Target: a volume per atom of 27.65 Å³ for Ge4Sn4TeSe7 (Pm), within 0.02 Å³. Setting varied: strain along [100] under uniaxial stress. Method: rVV10 in the unnamed plane-wave code. Values are available at 0, +1, +2 and +3 %. Other settings have no entries.

We start at +3 %. This gives 27.98 Å³. The current value is too high. The next setting is +2 %, because stretching a crystal usually gives it more volume. The result is 27.87 Å³. A linear estimate from the last two runs gives about 0.0 %. We run at the nearest setting, 0 %, and get 27.66 Å³. This is close enough to 27.65 Å³. The search is complete.